The question is which of 12 crystals of three elements has a formation energy of −0.4723 eV/atom, within 0.1000 eV/atom. I calculated the formation energy for one candidate at a time, with PBEsol in SIESTA. Each candidate's mean atomic mass is already available. I list them below.

| candidate | mean atomic mass (u) |
|---|---|
| TaSbS2 (P-6m2) | 91.7 |
| Ni6AsP2 (P-6) | 54.3 |
| Li2MnF6 (P4_2/mnm) | 20.3 |
| Ti3Mo2N5 (R-3m) | 40.6 |
| ZnCdSe2 (P3m1) | 83.9 |
| Nb2SiN (P4/mmm) | 57.0 |
| Sc2In3N5 (R-3m) | 50.4 |
| Nb4CN3 (Pm-3m) | 53.2 |
| Sn4PbS5 (I4/mmm) | 84.2 |
| HfSnO4 (P2_1/m) | 60.2 |
| CrFeTe2 (Pmma) | 90.8 |
| MnZn2Au (P4/mmm) | 95.7 |

I went by a trend seen in earlier results for crystals of three elements. Those with a higher mean atomic mass mostly have a higher formation energy.

1. I started with Nb4CN3, which gives −1.2275 eV/atom.
2. Too low, so I picked ZnCdSe2, whose mean atomic mass is higher at 83.9 u. Its result is −0.5497 eV/atom.

That matches the target of −0.4723 eV/atom. The search ends with this crystal, after two runs.